# Crystals of three elements: matching a target elastic constant C11

Which of 13 crystals of three elements has an elastic constant C11 of 171 GPa, within 10 GPa? Each candidate is calculated in turn. The calculations use PBEsol in the unnamed code. For each candidate, the mean nearest-neighbour distance is known from previous calculations. The table collects these values.

<table>
<tr><th>candidate</th><th>structure</th><th>mean nearest-neighbour distance (Å)</th></tr>
<tr><td>ZrSn3Se8</td><td>R-3m</td><td>2.70</td></tr>
<tr><td>Zn4CdS5</td><td>R3m</td><td>2.33</td></tr>
<tr><td>GaNiCu</td><td>P3m1</td><td>2.46</td></tr>
<tr><td>Al4CuRh</td><td>I422</td><td>2.54</td></tr>
<tr><td>Ti2CuRh</td><td>P4/mmm</td><td>2.63</td></tr>
<tr><td>ThSbTe</td><td>P4/nmm</td><td>3.18</td></tr>
<tr><td>Zr2VN3</td><td>I4/mmm</td><td>2.15</td></tr>
<tr><td>In2CuAg</td><td>P3m1</td><td>2.72</td></tr>
<tr><td>AlAuS2</td><td>P6_3/mmc</td><td>2.31</td></tr>
<tr><td>HfSi4C5</td><td>I-4</td><td>1.91</td></tr>
<tr><td>LiGaAu</td><td>half-Heusler</td><td>2.60</td></tr>
<tr><td>Ca3GeN</td><td>Pm-3m</td><td>2.57</td></tr>
<tr><td>VSiC2</td><td>P6_3mc</td><td>1.90</td></tr>
</table>

Earlier results for crystals of three elements show a trend. Those with a larger mean nearest-neighbour distance mostly have a lower elastic constant C11. This guides the choice. The rule applies only to crystals of three elements.

1. First candidate: GaNiCu. The calculation gives 200 GPa.
2. That is too high. The next candidate has a larger mean nearest-neighbour distance. It is Al4CuRh, with a mean nearest-neighbour distance of 2.54 Å. It gives 165 GPa.

The target is met by Al4CuRh, with 165 GPa. In all, two runs were made.